### Screening of films with (11-20) faces by ionisation energy

Among 12 films with (11-20) faces, a crystal with an ionisation energy of 4.9 eV, to within 0.1 eV, was sought. Candidates were calculated one after another with r2SCAN, using GPAW. The table below gives the band gap of every candidate, as known from previous calculations.

| candidate | crystal structure | film | band gap (eV) |
|---|---|---|---|
| Al4SbAs2P(11-20) | P3m1 | 10.2 Å | 1.41 |
| GaAlAs2(11-20) | P3m1 | 8.0 Å | 1.82 |
| KSn2AsBr2(11-20) | P-6m2 | 8.3 Å | 0.83 |
| Li2HCl(11-20) | R-3m | 5.0 Å | 3.96 |
| Al2PN(11-20) | P3m1 | 5.2 Å | 1.86 |
| ZnCdSe2(11-20) | R3m | 6.2 Å | 2.07 |
| AlGa2As3(11-20) | P3m1 | 4.0 Å | 2.06 |
| CdPbTeSe(11-20) | R3m | 8.5 Å | 1.31 |
| Sn3Te2Se(11-20) | P-3m1 | 4.4 Å | 1.22 |
| Zn2TeSe(11-20) | R3m | 8.3 Å | 2.22 |
| Zn2BeSeS2(11-20) | P3m1 | 3.7 Å | 3.76 |
| KCrS2(11-20) | R-3m | 7.2 Å | 0.58 |

For films with (11-20) faces, previous results indicated that the band gap and the ionisation energy mostly rose together, those with a larger band gap having a higher ionisation energy. This informed the selection.

Starting with ZnCdSe2(11-20), the calculation gave 5.9 eV. As the value exceeded the target, the next candidate was KSn2AsBr2(11-20), whose band gap was smaller at 0.83 eV. The result was 4.3 eV. A linear estimate based on the last two results gave a band gap of about 1.30 eV. The candidate CdPbTeSe(11-20), with 1.31 eV, was closest and resulted in 5.1 eV. A straight line through the last two results put the target at a band gap of about 1.19 eV. Of the candidates left, Sn3Te2Se(11-20) came nearest, at 1.22 eV, and it gave 4.9 eV. The value agreed with the target of 4.9 eV, so this crystal was taken as the one sought.